At what biaxial strain in the (001) plane does the density of Si (Ia-3) reach 2.44 g/cm³, within 0.01 g/cm³? Calculations with PBE in GPAW 26.7.0 answer this question. Only the settings -2, -1, 0, +1 and +2 % can be computed.

The search starts at 0 %, where the value is 2.52 g/cm³.

The current value is too high. Since stretching a crystal usually lowers its density, the setting should move accordingly. The next run uses +2 %. Its value is 2.44 g/cm³. This value is close enough to the target of 2.44 g/cm³. No further run is needed.